Target: an effective hole mass of 0.593 mₑ for GaAlN2 (P3m1), within 0.005 mₑ. To get there, the strain along [0001] under uniaxial stress is changed and each run is calculated in SIESTA with LDA. Runs can be done only at -1, 0, +1 and +2 %.

Starting at 0 %, the calculation gives 0.626 mₑ. The value is above the target. To learn the direction, +1 % is tried next and gives 0.610 mₑ.

A straight line through the last two runs reaches the target at about +2.1 %. The nearest available setting is +2 %, which gives 0.596 mₑ. That is within the tolerance of the target, so the search stops here.

The table gives every run from this search, in order of execution.

```json
[
  {"strain (%)": 0, "hole mass (mₑ)": 0.626},
  {"strain (%)": 1, "hole mass (mₑ)": 0.610},
  {"strain (%)": 2, "hole mass (mₑ)": 0.596}
]
```